The target is a change in volume per atom of 1.75 %, within 0.08 %, and the candidates are 13 platinum-doped crystals. Calculations with PBEsol in VASP are run for one candidate after another. Earlier calculations provide the distance to the site's neighbours for every candidate, as shown in the following table.

```
candidate   crystal structure                      defect  mean distance to neighbours (Å)
CuAu3              Cu3Au type  Pt-doped, cell of 32 atoms                           2.8480
LaNi2Ge2               I4/mmm  Pt-doped, cell of 25 atoms                           2.5016
Ti2Ni            antifluorite  Pt-doped, cell of 24 atoms                           2.5999
InPd5As                P4/mmm  Pt-doped, cell of 28 atoms                           2.8283
MgRh6As4                P-6m2  Pt-doped, cell of 33 atoms                           2.5383
PdSb                NiAs type  Pt-doped, cell of 32 atoms                           2.7548
ZrNi2             cubic Laves  Pt-doped, cell of 24 atoms                           2.5112
HfNi2Si2               I4/mmm  Pt-doped, cell of 25 atoms                           2.3584
Ti2NbAlCo8               Pmm2  Pt-doped, cell of 24 atoms                           2.4567
CoNi2Si6                P-3m1  Pt-doped, cell of 36 atoms                           2.4489
NiSi                    P2_13  Pt-doped, cell of 32 atoms                           2.4977
YNiC2                    Amm2  Pt-doped, cell of 32 atoms                           2.0563
Al2Cu                  I4/mcm  Pt-doped, cell of 24 atoms                           2.5732
```

The choice of candidates is guided by earlier results for platinum-doped crystals: there, a larger distance to the site's neighbours mostly comes with a smaller change in volume per atom. The first calculation is for Pt-doped CuAu3. Its change in volume per atom comes out as 0.68 %. The result is below the target. The search therefore moves to a crystal with a smaller distance to the site's neighbours, Pt-doped Al2Cu (2.5732 Å), which gives 1.44 %. From the last two points, a straight line predicts a distance to the site's neighbours of roughly 2.4611 Å. The nearest remaining crystal is Pt-doped Ti2NbAlCo8, with 2.4567 Å. It yields 2.28 %. By a straight line through the two latest results, the target lies near a distance to the site's neighbours of 2.5302 Å. So next is Pt-doped MgRh6As4, at 2.5383 Å: 0.52 %. The last two results, joined by a straight line, meet the target at a distance to the site's neighbours of about 2.4813 Å. Of the remaining crystals, Pt-doped NiSi (2.4977 Å) is closest. It gives 1.94 %. Since the value is too high, a candidate with a larger distance to the site's neighbours is chosen next. This is Pt-doped ZrNi2, whose distance to the site's neighbours is 2.5112 Å, and its result is 1.71 %. This crystal is the one that was looked for, so the search ends here.